Target: a mean nearest-neighbour distance of 1.8986 Å for NbSi5C6 (P3m1), to within 0.0010 Å. Variable: biaxial strain in the (0001) plane. Calculations: PET-OMat-S, UPET. Calculations are available only at -1.6, -0.8, 0, +0.8 and +1.6 %.

The first run, at −0.8 %, gives 1.9081 Å. The result is too high. The next setting, −1.6 %, was taken on the side indicated by the fact that stretching a crystal usually moves its atoms apart. It gave 1.8981 Å. This meets the target within the tolerance. No further runs were made. Exactly 1.8986 Å corresponds, by interpolation between the runs, to about −1.560 %.